This search looks for a crystal with a band gap of 3.041 eV, within 0.100 eV, among 14 crystals of space group Amm2. Each candidate in turn gets a TPSS calculation in VASP. The crystal structures come from a prior relaxation with PBEsol.

For all candidates, the mean atomic mass is available beforehand, as listed below.

\begin{tabular}{lr}
\hline
candidate & mean atomic mass (u) \\
\hline
Ca2ZrTiO6 & 31.52 \\
K2PtIBr3 & 91.41 \\
Ga3InSbAs3 & 83.81 \\
Al2Ni2CuAg & 57.13 \\
Co3NiSn2 & 78.82 \\
Hf3NbN2 & 109.40 \\
Li5PS4Cl2 & 22.07 \\
CoPd5Si2Ge & 79.98 \\
ZrHf2TiO8 & 52.01 \\
Ba2ZrTiO6 & 50.97 \\
Sr2ZrTiO6 & 41.03 \\
K5PS4Cl2 & 35.47 \\
TiSnPb2O6 & 67.70 \\
Hf3MoN2 & 109.91 \\
\hline
\end{tabular}

Earlier results for crystals of space group Amm2 show that those with a higher mean atomic mass mostly have a smaller band gap. This guides the choice of the next candidate.

For the first candidate, Ba2ZrTiO6, the calculation yields a band gap of 2.840 eV.

This is too low, so the next candidate has a lower mean atomic mass: Sr2ZrTiO6, at 41.03 u. It gives 2.884 eV.

The result lies below the target. We move to a lower mean atomic mass and take K5PS4Cl2 (35.47 u), which yields 3.088 eV.

With this result, the crystal matches the target, and the search finishes.